**Finding the strain along [010] under uniaxial stress that gives TaW (Cmmm) the wanted volume per atom**

The task is to find the strain along [010] under uniaxial stress at which the volume per atom of TaW (Cmmm) reaches 16.53 Å³, within 0.01 Å³. We answer this with EAM calculations in LAMMPS. The settings we are able to run are -4.5, -3, -1.5 and 0 %, and no others.

The first run, at 0 %, gives 16.77 Å³. A value that is too high has to be corrected, and because stretching a crystal usually gives it more volume, the correction means going to −3 %. That run gives 16.60 Å³. A straight line through the last two runs reaches the target at about −4.2 %. The nearest setting available is −4.5 %, which gives 16.53 Å³. This is within the tolerance of the target, so the search stops here.